At which shear strain between [010] and [001] does the Fermi velocity of NbMo (Cmmm) come to 7.773 ×10⁵ m/s, within 0.007 ×10⁵ m/s? This is determined with SCAN in VASP. Calculations are available for 0, +1.8, +3.6 and +5.4 % only.

Starting at 0 %, a value of 7.804 ×10⁵ m/s is obtained. A value that is too high was obtained in the first run, which used the extreme setting. Only one side is therefore left, and +1.8 % is run next, giving 7.773 ×10⁵ m/s. This is within the tolerance, and the search is ended.